## Finding the pressure that gives Al4Te2SeS (P3m1) a target lattice parameter a

The target here is a lattice parameter a of 3.864 Å for Al4Te2SeS (P3m1), accepted within 0.002 Å. Runs at different values of the pressure are calculated with PET-OMat-S+D3(BJ) in UPET until one meets it. Runs are available only at the following settings: 0, 0.5, 1 and 2 GPa.

The first run, at 1 GPa, gives 3.839 Å.

So far the value is too low. It is known that pressure usually shortens the lattice parameters, and this points to 0.5 GPa as the next setting. The run there returns 3.851 Å.

A straight line through the last two runs reaches the target at about -0.04 GPa. The nearest available setting is 0 GPa, which gives 3.864 Å.

This result is within the tolerance, so the search ends here.